At which biaxial strain in its plane does the mean nearest-neighbour distance of WMoO6 (single layer) come to 1.7881 Å, within 0.0004 Å? We answer this with PBE calculations in VASP 6.6.1. Calculations are available only at 0, +1.5, +3 and +4.5 %.

Starting at 0 %, we obtain 1.7858 Å. The value so far is too low. Since stretching a crystal usually moves its atoms apart, the next run used +3 %, which gave 1.7911 Å.

The linear estimate from the last two runs places the target near +1.3 %. We run at +1.5 %, the closest available setting, and obtain 1.7882 Å. The result meets the target of 1.7881 Å within the tolerance, ending the search after three runs.